Pressure as a control on the density of Si5Ge7 (Cm)

Using PET-OMAD-S in UPET 0.3.1, we searched for the pressure giving a density of 4.281 g/cm³ for Si5Ge7 (Cm), to within 0.008 g/cm³. Only the settings 0, 1, 2 and 3 GPa were accessible to the calculations.

The search began at 0 GPa, with a result of 4.176 g/cm³. Because pressure raises the density, and the value so far was too low, we moved to 1 GPa. It gave 4.232 g/cm³.

Following a straight line through the previous two runs to about 1.9 GPa, we ran at the nearest setting, 2 GPa, and obtained 4.285 g/cm³. This met the target of 4.281 g/cm³ within the tolerance after three runs in total.